### Locating a given longitudinal speed of sound among crystals that contain titanium

To identify which of 13 crystals that contain titanium had a longitudinal speed of sound of 7.847 km/s within 0.100 km/s, the candidates were calculated individually with rigid-ion Morse in LAMMPS.

The table below gives the volume per atom of every candidate, as known from previous calculations.

```
candidate  structure  volume per atom (Å³)
MgTiO3           R3c                  10.3
Mg2TiSiO6         Cm                  11.0
Ti2Sn3O10    P-42_1m                  11.4
MgTiO3          C2/m                  11.4
Ti3SnO8         C222                  11.9
Ti2GeSnO8         P3                  23.4
TiO2        P4_2/mnm                  10.5
Mg2ZrTiO6         R3                  11.2
Ti2SiGeO8       C2/m                   9.6
SrSc2TiO6         R3                  12.5
Ti2SiSnO8       Pmmm                  10.3
Zr2TiSnO8       C222                  13.3
TiSiGe2O8       Cmmm                   9.4
```

For crystals that contain titanium, previous results indicated that the volume per atom and the longitudinal speed of sound mostly moved in opposite directions, those with a larger volume per atom having a lower longitudinal speed of sound. This informed the selection.

Starting with Zr2TiSnO8, the calculation gave 7.579 km/s.

Being too low, the result led to the choice of SrSc2TiO6, a crystal with a smaller volume per atom of 12.5 Å³, which yielded 7.735 km/s.

To raise the result, a candidate with a smaller volume per atom was selected, namely Ti3SnO8 (11.9 Å³). It gave 7.850 km/s.

This crystal satisfied the requirement of 7.847 km/s, and the search closed after three runs.